We seek the thickness of a film with (110) faces for which the calculated work function of LuH2 (fluorite) equals 1.784 eV within 0.003 eV. All runs use revPBE+D3(BJ) in Quantum ESPRESSO 7.5. The structures used here come from an earlier relaxation with PBE. Calculations are available only at the following settings: 3.5, 7.1, 10.6 and 14.2 Å.

At 10.6 Å, the starting point, the result is 1.793 eV. This is too high. One run does not show which direction to take, so a second run is made at 3.5 Å, giving 2.260 eV.

The value moved away from the target, so the direction is reversed. At 14.2 Å the result is 1.785 eV. This agrees with the target of 1.784 eV to within the tolerance, which ends the search after three runs.